# Which value of the biaxial strain in the (110) plane gives SiGe7 (P-43m) the required in-plane stress

We want the biaxial strain in the (110) plane that brings the in-plane stress of SiGe7 (P-43m) to -2.04 GPa, with a tolerance of 0.40 GPa. To find it, we run calculations with r2SCAN in GPAW at several settings. Only the settings -2, -1, +1 and +2 % are open to us, so we work with these.

We start at -2 %. The result is -3.77 GPa.

With the result too low, we use a piece of physics: more stretching needs more tensile stress. That puts the next setting at -1 %, and the calculation gives -1.84 GPa. This is within the tolerance, so the search ends here.